### Which share of O replaced by N gives InAuO2 (R-3m) the wanted lattice parameter c

Runs with PBEsol in Quantum ESPRESSO 7.5 determine at which share of O replaced by N the lattice parameter c of InAuO2 (R-3m) equals 18.63 Å, within 0.01 Å. The available runs cover 0, 7.14, 12.5 and 25 % and no other settings.

We start at 12.5 % and obtain 18.60 Å.

To find the direction after a result below the target, we run at 25 % and obtain 18.63 Å. The result matches the target of 18.63 Å within the tolerance, and the search stops after two runs.